**Adjustment of share of Sn replaced by Ge to reach a target lattice parameter b in SnO2 (Pbcn)**

For SnO2 (Pbcn), the share of Sn replaced by Ge is sought at which the lattice parameter b equals 5.370 Å within a tolerance of 0.020 Å. The lattice parameter b is calculated with rigid-ion Morse using LAMMPS. Calculations are available only at 0, 25, 50, 75 and 100 %.

At 0 %, the starting point, the calculation gives 5.719 Å. A value that is too high at the very edge of the range leaves only one direction open. Accordingly, 25 % is tried next, with a result of 5.618 Å.

On a linear estimate from the last two points, the target would be met at about 86 %. A run at 75 %, the nearest setting available, gives 5.423 Å. The last two results, joined by a straight line, point to about 89 %. The nearest available setting is used, at 100 %, and gives 5.338 Å. Between the neighbouring settings 75 % and 100 % the result passes through 5.370 Å, but neither setting gives a value within the tolerance. The closest result, 5.338 Å, belongs to 100 %. A linear estimate places the target at about 91 %.